## Finding the strain along [0001] under uniaxial stress that gives BiSb (R3m) a chosen volume per atom

At what strain along [0001] under uniaxial stress does the volume per atom of BiSb (R3m) reach 31.556 Å³, to within 0.040 Å³? We answer this with calculations using LDA in GPAW. The choice is restricted to 0, +1.5, +3 and +4.5 %, since these are the only settings at which a run can be made.

The search opens with a run at 0 %, which gives 31.327 Å³.

So far the value is too low. Physics gives a clear hint here: stretching a crystal usually gives it more volume. Following that hint, we move to +1.5 % and obtain 31.559 Å³. That is close enough to the target of 31.556 Å³, so we stop.